Calculations with PBEsol in the unnamed plane-wave code are used to identify which of 13 crystals of space group R3m that contain germanium has an elastic constant C33 of 88.24 GPa, within 10.00 GPa. The candidates are treated one at a time.

The table below gives, for each candidate, the mean nearest-neighbour distance from earlier calculations.

```
candidate,mean nearest-neighbour distance (Å)
CaMgSi2Ge2,2.60
Ge4TeSe3,2.67
Li4MgHg2Ge,2.75
MoGeC2,1.99
WMoGe,2.66
CuGeAsTe,2.42
Si3Ge4Pb,2.43
GeSe,2.66
GeSnSeS,2.73
Ge11Sn3,2.51
CuGeAsS,2.28
ZnGeN2,1.87
CuGeAsSe,2.36
```

For crystals of space group R3m that contain germanium, earlier results indicate that the elastic constant C33 is mostly lower where the mean nearest-neighbour distance is larger. The choice of the next candidate follows this.

1. The first candidate is Ge11Sn3, whose elastic constant C33 comes out as 121.98 GPa.
2. As the value exceeds the target, the next candidate is chosen with a larger mean nearest-neighbour distance. This is CaMgSi2Ge2 (2.60 Å), which yields 91.52 GPa.

Having reached the target after two runs, the search ends with this crystal.